The question is which of 15 crystals that contain oxygen has a maximum lasting d-shell moment of 1.499 μB, within 0.200 μB. We calculate the maximum lasting d-shell moment one candidate at a time with PBEsol+DMFT in w2dynamics. Before these calculations, the structures were relaxed with a different method, r2SCAN. The calculations assume a paramagnet at 600 K.

Earlier calculations give the following maximum instantaneous d-shell moment for each candidate.

| candidate | structure | max. instantaneous moment of a d shell (μB) |
|---|---|---|
| Ti2O | CdI2 type | 1.575 |
| Ca2Ni2O5 | P4/mmm | 1.341 |
| Ba2WMoO6 | Fm-3m | 2.255 |
| Ta2CuO6 | Cmmm | 0.976 |
| MnAlCdAgO4 | I-4 | 4.830 |
| CaCrO2 | P4/mmm | 3.843 |
| TiZnO3 | R-3 | 1.173 |
| SrPd2O6 | P-31m | 1.246 |
| VO | P-62m | 2.224 |
| SrCuPbO3 | C2/c | 0.702 |
| CaRu2O6 | P-31m | 1.895 |
| MgFe3O4 | Pm-3m | 3.863 |
| NbO2 | I4_1/amd | 1.463 |
| Sr3Ca3V4O14 | Cmmm | 1.630 |
| MnPbO2 | Cmcm | 3.778 |

Earlier work on crystals that contain oxygen gives a useful rule of thumb: larger maximum instantaneous d-shell moment, mostly larger maximum lasting d-shell moment. That is what steers the next pick.

1. Starting with NbO2, we get a maximum lasting d-shell moment of 0.038 μB.
2. We fell short, so the next pick has a larger maximum instantaneous d-shell moment. That is Ba2WMoO6, with 2.255 μB, giving 1.681 μB.

This is the crystal we were looking for, so the search stops after two runs.